### Search over pressure for a target lattice parameter a in LiI (rock salt)

Goal: a lattice parameter a of 5.956 Å (within 0.010 Å) for LiI (rock salt), reached by changing the pressure. Calculations were done with r2SCAN+D3(BJ) in GPAW. The possible settings were 0, 1, 2 and 3 GPa, and runs were restricted to these.

The search began at 2 GPa. The result was 5.818 Å.

Because pressure usually shortens the lattice parameters and the last result was too low, the next setting followed directly: 0 GPa. Its run gave 5.962 Å.

It lay within the tolerance, and the search stopped there.

Between the runs, interpolation placed exactly 5.956 Å at about 0.08 GPa.